The density of AlAgS2 (I-42d) as a function of pressure

The aim here is to find the pressure that gives AlAgS2 (I-42d) a density of 3.93 g/cm³, within 0.01 g/cm³. I ran the calculations with HSE06 in VASP. The settings are limited to 0, 1, 2 and 3 GPa, so any run has to use one of them.

The first run, at 0 GPa, gave 3.87 g/cm³. The current value is too low. Pressure raises the density, so I chose 2 GPa as the next setting. It gave 3.98 g/cm³.

Drawing a straight line through the last two results, I expected the target near 1.1 GPa. The closest setting I could use was 1 GPa, which gave 3.93 g/cm³. Since this lies within the tolerance, no further runs were needed. The search took three runs in total.